## Screening crystals of space group R-3m that contain oxygen for a given transverse speed of sound

Problem: which of 9 crystals of space group R-3m that contain oxygen has a transverse speed of sound of 3.49 km/s within 0.10 km/s? The transverse speed of sound is calculated one candidate at a time with SevenNet-l3i5+D3(BJ) in SevenNet. Values of volume per atom for the candidates, from earlier calculations:

```
candidate,volume per atom (Å³)
Cs2CdS2O6,18.05
CsNaI2O8,18.57
Zn2AlIn3O8,12.19
Cs3RbO2,33.84
Zr3Hf2O10,11.01
Y4Hf3TiO14,12.72
Ge3SnBi4O14,12.56
ScAuO2,13.89
Y4HfTi3O14,12.11
```

Rule from earlier results, limited to crystals of space group R-3m that contain oxygen: a larger volume per atom mostly goes with a lower transverse speed of sound. This rule guides the choice.

The first candidate is Cs3RbO2, with a transverse speed of sound of 1.02 km/s.

Since the value lies below the target, Cs2CdS2O6 is chosen for its smaller volume per atom of 18.05 Å³. It yields 1.90 km/s.

The value is below the target, which calls for a smaller volume per atom. Zr3Hf2O10, at 11.01 Å³, gives 3.50 km/s.

This crystal is the one sought, and the search ends after three runs.